Here we search among crystals. There are 11 crystals that contain aluminium to choose from. We want a minimum direct gap of 0.73 eV (within 0.10 eV). Each calculation uses VASP with MS2 and covers one candidate. Before these calculations, each structure was relaxed with r2SCAN.

Each candidate's mean atomic mass is known in advance. The table gives it:

```
candidate     structure  mean atomic mass (u)
AlIn2SbAs2         Imm2                    88
MgAl2Ga2CdO8       Imm2                    33
Sc5Al2N7           C2/m                    27
Al3InSb4          I-42m                    85
Al3Ga3Sb4As2         Cm                    77
AlGa2Sb3             Pm                    89
AlN            P6_3/mmc                    20
Al3InAs4          I-42m                    62
YScAlN3            C2/m                    34
LaMgAlO4           Aem2                    36
NbAlO4            P-4m2                    31
```

For crystals that contain aluminium, past results show a trend. When the mean atomic mass is higher, the minimum direct gap is mostly smaller. We let this guide the search.

Candidate one is Al3InSb4, with a result of 1.48 eV.

Above the target, so the next candidate should have a higher mean atomic mass. AlGa2Sb3, at 89 u, gives 0.63 eV.

We have found the crystal we were looking for. The search is over.